## Screening crystals that contain gallium for a given minimum direct gap

The aim is to find which of 15 crystals that contain gallium has a minimum direct gap of 2.58 eV, within 0.09 eV. The minimum direct gap is calculated for one candidate at a time, with PBEsol in VASP. The candidates are listed below together with their formation energy. Each value is taken from earlier calculations.

| candidate | structure | formation energy (eV/atom) |
|---|---|---|
| Ga2HgTe4 | I-4 | −0.2614 |
| ScGaN2 | P4/nmm | −1.1143 |
| Zn2GaAgS4 | Pmn2_1 | −0.6631 |
| AlGa2InSb4 | Pm | −0.0831 |
| BaAlGaCl2O3 | P-62c | −2.3383 |
| GaB3P4 | Cm | −0.2584 |
| Sc2AlGa3PN5 | P3 | −1.0422 |
| Al6GaAs7 | I-4m2 | −0.4164 |
| AlGa3SbAs3 | Cm | −0.2738 |
| Ga2In3P5 | C2 | −0.2744 |
| Ga5InAs2P4 | Cm | −0.3272 |
| Ga4SiSnO10 | Amm2 | −2.0100 |
| YAl2GaN4 | P-42m | −1.1281 |
| Ga2B3AsN4 | Imm2 | −0.3491 |
| ScAlGa4In2S12 | P1 | −0.7837 |

For crystals that contain gallium, earlier results link formation energy and minimum direct gap. Those with a higher formation energy mostly have a smaller minimum direct gap. This relation guides the choice.

1. The search starts with Al6GaAs7, which gives 1.34 eV.
2. Since the result is too low, ScGaN2 is chosen next for its lower formation energy of −1.1143 eV/atom. It yields 0.31 eV.
3. Contrary to expectation, ScGaN2 lies further from the target. This shows that the formation energy alone does not decide the outcome. A result that is too low calls for a lower formation energy. The candidate BaAlGaCl2O3 has −2.3383 eV/atom. It yields 3.17 eV.
4. Line through the last two results: formation energy ≈ −2.0858 eV/atom. Nearest candidate left is Ga4SiSnO10 at −2.0100 eV/atom. It gives 2.60 eV.

With this result, the target of 2.58 eV is met within the tolerance. The crystal sought has thus been found.